Task: find the shear strain between [1-100] and [11-20] at which the minimum direct gap of Al3AsP2 (P3m1) reaches 2.035 eV, within 0.020 eV. Calculations with LDA in the unnamed code answer this. Only the following settings are available for runs: 0, +2.25, +4.5 and +6.75 %.

The first run, at +4.5 %, gives 2.171 eV. This is too high, and one run does not show which direction lowers it. A second run at +2.25 % gives 2.295 eV. From a straight line through the last two points, the target lies near +7.0 %. At +6.75 %, the nearest setting, the result is 2.027 eV. This is close enough to 2.035 eV. The search is complete.